## Matching a target density of states near the Fermi level within crystals that contain nickel

A density of states near the Fermi level of 1.08 states/eV per atom, within 0.03 states/eV per atom, is sought among 12 crystals that contain nickel. The density of states near the Fermi level of each candidate is obtained separately from a PBE calculation in FLEUR. The geometries are taken from an earlier relaxation carried out with LDA. The mean atomic mass of every candidate is already known and is listed below.

| candidate | structure | mean atomic mass (u) |
|---|---|---|
| NiPt | P4/mmm | 127 |
| CdNiPd2 | Pmm2 | 96 |
| Mn3NiN | Pm-3m | 48 |
| Fe2NiCu | Cm | 58 |
| Co5Ni2Pt3 | P2/m | 100 |
| Co4Ni3Cu | Pmmm | 59 |
| MnNiP | P-62m | 48 |
| AlNi | R-3m | 43 |
| Al6NiCu | P-6m2 | 36 |
| TaNi3CuW | R3m | 101 |
| AlNi | CsCl type | 43 |
| In2CoNi | P4/mmm | 87 |

Earlier results for crystals that contain nickel point to a tendency for the density of states near the Fermi level to be higher when the mean atomic mass is higher, and the search makes use of this. The search opens with Al6NiCu, for which the result is 0.50 states/eV per atom. The value is too low, which points to a higher mean atomic mass. The next choice, In2CoNi at 87 u, yields 0.54 states/eV per atom. Since the result lies below the target, the next candidate should have a higher mean atomic mass. The crystal NiPt, with 127 u, gives 1.51 states/eV per atom. Following a straight line through the last two results, the target should lie at a mean atomic mass of about 109 u. The nearest candidate still available is TaNi3CuW, with 101 u, and it gives 1.20 states/eV per atom. A linear estimate through the previous two points places the target at a mean atomic mass near 91 u. Of the untried candidates, CdNiPd2 with 96 u lies closest and comes out at 0.94 states/eV per atom. That is too low, so a crystal with a higher mean atomic mass is chosen next: Co5Ni2Pt3, whose mean atomic mass is 100 u. It gives 1.10 states/eV per atom. This meets the target of 1.08 states/eV per atom within the tolerance, so this crystal is the match, after six runs.